Which of the crystals that contain lead has the wanted effective electron mass

Here's a search through 12 crystals that contain lead for an effective electron mass of 0.32 mₑ (tolerance 0.01 mₑ). Each effective electron mass is an r2SCAN calculation in the unnamed code, done one candidate at a time. The crystal structures were relaxed beforehand with a different method, PBEsol.

Earlier calculations give the following minimum direct gap for the candidates:

| candidate | structure | minimum direct gap (eV) |
|---|---|---|
| Ba3SrZr2Pb2O12 | I4mm | 1.0 |
| Cu4PbP10 | R3m | 1.1 |
| Ba2ZrPbO6 | I4/m | 2.7 |
| In2Pb3O5F2 | I4/mmm | 2.6 |
| CdPb3Te4 | R-3m | 1.0 |
| ZnPb6S7 | R-3m | 0.6 |
| SiGe2PbO8 | Cmm2 | 1.4 |
| Ba2HfPbO6 | I4/m | 2.8 |
| ZnPb6Se7 | R-3m | 0.5 |
| Ba2PbAs2 | Cmc2_1 | 0.8 |
| RbTlPb2I6 | P4/mmm | 1.7 |
| Ba2TiPbO6 | Fm-3m | 2.1 |

Looking at earlier results for crystals that contain lead, those with a larger minimum direct gap tend to have a larger effective electron mass. I used that to pick candidates. Starting with Ba2HfPbO6, the calculated effective electron mass is 0.39 mₑ. That's above the target. Next is Ba2TiPbO6, whose minimum direct gap is smaller at 2.1 eV, and it gives 0.37 mₑ. That's too high, so next is a crystal with a smaller minimum direct gap: RbTlPb2I6, at 1.7 eV. It gives 0.18 mₑ. After three runs, I have to report that the search came up empty. The results and the search rule both point to a minimum direct gap somewhere between 1.7 eV and 2.1 eV, and there's no untried candidate in that interval. Ba2TiPbO6's value of 0.37 mₑ was the nearest we got.